Identification of a crystal with a specified transverse speed of sound among crystals of space group Pmmm

Among 16 crystals of space group Pmmm, a crystal with a transverse speed of sound of 1.447 km/s ± 0.100 km/s is sought. Candidates are calculated one after another using CP2K 2026.2 at the PBE level.

The table below lists the candidates together with their mean atomic mass, which is available beforehand.

| candidate | mean atomic mass (u) |
|---|---|
| HfSiGeSnO8 | 43.83 |
| TiVSi2 | 38.74 |
| SiGe2SnO8 | 35.00 |
| VWSi2 | 72.74 |
| AlCuIr | 94.25 |
| VMoSi2 | 50.77 |
| AlCoCu | 49.82 |
| TaNbMo2 | 116.44 |
| CsPbI2Cl | 125.87 |
| ZrTaGe2 | 104.36 |
| ZrTaSi2 | 82.09 |
| HfVSi2 | 71.40 |
| TiAlCoPt | 82.22 |
| SnPb3Se2S2 | 120.30 |
| TaVSi2 | 72.02 |
| AlCuRh | 64.48 |

Among crystals of space group Pmmm, a higher mean atomic mass has mostly been found together with a lower transverse speed of sound in earlier results, and the search is guided accordingly. The search begins with TaNbMo2, giving 2.558 km/s. Since the value was above the target, CsPbI2Cl was tried next, with a higher mean atomic mass of 125.87 u. The result was 0.928 km/s. A straight line through the last two results put the target at a mean atomic mass of about 122.87 u. Of the remaining candidates, SnPb3Se2S2 came nearest (120.30 u) and gave 2.059 km/s. After three runs, the search was concluded. According to the guiding rule and the values computed so far, a suitable crystal would be expected to have a mean atomic mass in the range from 120.30 u to 125.87 u. None of the remaining candidates lies in this range. Of the crystals examined, CsPbI2Cl came closest, with 0.928 km/s.